The aim was to find the biaxial strain in the (100) plane at which the effective electron mass of K2GeSnCl6 (Pm) reached 1.661 mₑ, within 0.010 mₑ. Each run was an r2SCAN calculation in VASP. Runs were possible only at -1.5, -0.75, 0, +0.75 and +1.5 %.

The starting point was 0 %, where the value came out as 1.712 mₑ. The value exceeded the target, and one run alone gave no direction. A run at −1.5 % followed and gave 1.615 mₑ.

The straight line through the two latest points met the target at about −0.79 %. At −0.75 %, the nearest available setting, the result was 1.664 mₑ. Since this lay within the tolerance, the search was complete.